The question here is which of 11 crystals that contain scandium has an elastic constant C13 of 55.15 GPa, within 3.00 GPa. We calculate the elastic constant C13 one candidate at a time with MACE-MPA-0 in MACE 0.3.16.

From earlier calculations, we already know the mean nearest-neighbour distance of each candidate:

| candidate | structure | mean nearest-neighbour distance (Å) |
|---|---|---|
| Sc2AlGa3P6 | P31m | 2.411 |
| Sc5FeSb3 | P6_3/mcm | 2.798 |
| LaScMn2O6 | P-3m1 | 2.016 |
| Ba2ScBiO6 | P4/mmm | 2.281 |
| Y2ScInO6 | R3 | 2.153 |
| Sc2AlInN4 | P3m1 | 2.033 |
| Sc5InN6 | P-3m1 | 2.262 |
| YSc4N5 | R-3m | 2.291 |
| ScAl2GaSe6 | R3 | 2.561 |
| ScRuBi2O6 | P4/mmm | 2.160 |
| Sc2CdSnO6 | P-6m2 | 2.071 |

Earlier results for crystals that contain scandium show that those with a larger mean nearest-neighbour distance mostly have a lower elastic constant C13, and we use this to guide the choice.

Starting with Sc2AlInN4, the elastic constant C13 is 107.85 GPa.

The result exceeds the target, so a larger mean nearest-neighbour distance is needed. Sc2AlGa3P6 has 2.411 Å and gives 56.22 GPa.

So this crystal is the one we wanted, and we are done.